Which pressure brings PrO2 (fluorite) to the wanted mean nearest-neighbour distance

To find the pressure at which the mean nearest-neighbour distance of PrO2 (fluorite) comes to 2.2904 Å (within 0.0020 Å), I did a series of PBEsol calculations with VASP 6.6.1. Runs are possible at 0, 4, 8 and 12 GPa and at no setting in between.

Starting at 0 GPa, the calculation gave 2.3195 Å. With the current value too high, and given that pressure usually brings the atoms closer together, the sensible next step was 4 GPa. It produced 2.3037 Å. A linear estimate from the last two runs gives about 7.4 GPa. Running at 8 GPa, the nearest setting available, gave 2.2892 Å. Since that falls inside the tolerance, no further runs were needed. In total it took three runs.